Tuning the volume per atom of Mo (bcc) by share of Mo replaced by W

The question is which share of Mo replaced by W brings the volume per atom of Mo (bcc) to 15.34 Å³, with a tolerance of 0.02 Å³. It is answered with PBEsol calculations in VASP. Results can be obtained for 0, 25, 50, 75 and 100 %, and for no setting in between or beyond.

The first run, at 50 %, gives 15.53 Å³.

A second run at 75 % is needed to establish the direction, since the first value is too high. It gives 15.62 Å³.

Reversing direction, the next run is at 25 % and yields 15.45 Å³.

The previous step did not go far enough, so 0 % is tried next, with the result 15.35 Å³.

The value falls inside the tolerance, which ends the search.